Searching crystals of space group C2 for a given maximum zone-centre phonon frequency without LO shift

To find which of 11 crystals of space group C2 reaches a maximum zone-centre phonon frequency without LO shift of 946.2 cm⁻¹ (within 30.0 cm⁻¹), I ran PBEsol in the unnamed plane-wave code on one candidate after another.

I collected the volume per atom of the candidates from earlier calculations in this table:

```
candidate   volume per atom (Å³)
SiC3O8                     8.634
Sn2CO6                    11.942
LuInSi2O7                 12.260
Si5C7                      9.685
AlGaP2Se8                 24.832
HfSiO4                    19.994
LuScSi2O7                 11.929
GaPSe2S2                  23.772
Cu3PSe2S2                 18.301
Al3Ga2P5                  20.334
Al2Ag2SeS3                21.453
```

For crystals of space group C2, earlier results show that those with a larger volume per atom mostly have a lower maximum zone-centre phonon frequency without LO shift, so I used that to guide the choice. I began with Cu3PSe2S2. Its maximum zone-centre phonon frequency without LO shift comes out at 428.9 cm⁻¹. To bring the value up, Si5C7 is chosen for its smaller volume per atom (9.685 Å³). Result: 961.0 cm⁻¹. Si5C7 comes out at 961.0 cm⁻¹, on target. In total I needed two runs.